# Searching crystals of space group C2 for a target density

Candidates from a set of 11 crystals of space group C2 are calculated one at a time with PBEsol in GPAW, until one shows a density of 4.769 g/cm³ within 0.100 g/cm³. The table below lists the mean atomic mass of each candidate, which is known beforehand.

| candidate | mean atomic mass (u) |
|---|---|
| Nb4AsP3 | 67.4 |
| Li2In2SeS3 | 52.3 |
| Zn4Si3GeAs8 | 63.6 |
| Zn4SiPb3As8 | 94.4 |
| Zn4SiSn3As8 | 77.8 |
| Ge2SnS6 | 50.7 |
| Ba4Si7Ge | 68.2 |
| Li2Ga2TeS3 | 47.1 |
| Al3GaIn2Sb2As4 | 77.0 |
| TaVP2 | 73.5 |
| Zn4SiGe3As8 | 69.2 |

Among crystals of space group C2, a higher mean atomic mass mostly goes with a higher density in earlier results. We use this trend to choose the next candidate.

1. For Ge2SnS6, the first candidate, we obtain a density of 3.519 g/cm³.
2. Being below the target, this points to a crystal with a higher mean atomic mass, and Nb4AsP3, at 67.4 u, yields 7.029 g/cm³.
3. A linear estimate from the last two points suggests a mean atomic mass near 56.6 u. The closest remaining candidate is Li2In2SeS3, at 52.3 u, giving 3.727 g/cm³.
4. To bring the value up, we select Zn4Si3GeAs8, whose mean atomic mass of 63.6 u is higher, and obtain 4.856 g/cm³.

The result identifies this crystal as the one sought.